The target is a c-axis lattice thermal conductivity at 300 K of 5.5 W/(m K), with a tolerance of 0.5 W/(m K), and the candidates are 15 crystals that contain copper. Their c-axis lattice thermal conductivity at 300 K is calculated one by one with r2SCAN in the unnamed plane-wave code.

The known values of the mean atomic mass for the candidates are collected in the following table.

```
candidate   structure  mean atomic mass (u)
Cu2ZnSnS4       P-42c                  54.9
Cu2ZnSnSe4        I-4                  78.4
Zn2AlCuS4       I-42m                  43.7
Cu2AgPSe4       I-42m                  72.7
ZnCu2GeTe4        I-4                  96.9
Cu2ZnSnS4         I-4                  54.9
MgCu2GeTe4      I-42m                  91.8
InCuTe2         P-4m2                 108.4
Cu2ZnSnS4       I-42m                  54.9
CuGeAsTe          R3m                  84.7
Cu2AgSbSe4      I-42m                  84.1
ZnCu2PbS4         I-4                  66.0
GaCuHg2Se4        I-4                 106.3
InCuSe2         P-4m2                  84.1
Zn2InCuS4       I-42m                  54.7
```

The choice was guided by a trend seen in earlier results for crystals that contain copper, namely that a higher mean atomic mass mostly comes with a lower c-axis lattice thermal conductivity at 300 K. For Zn2InCuS4, the first candidate, the c-axis lattice thermal conductivity at 300 K is 12.9 W/(m K). This is too high, so a crystal with a higher mean atomic mass is tried next: MgCu2GeTe4, whose mean atomic mass is 91.8 u. It gives 5.8 W/(m K). Since this lies within the tolerance, the crystal in question is the one sought, and the search stops after two runs.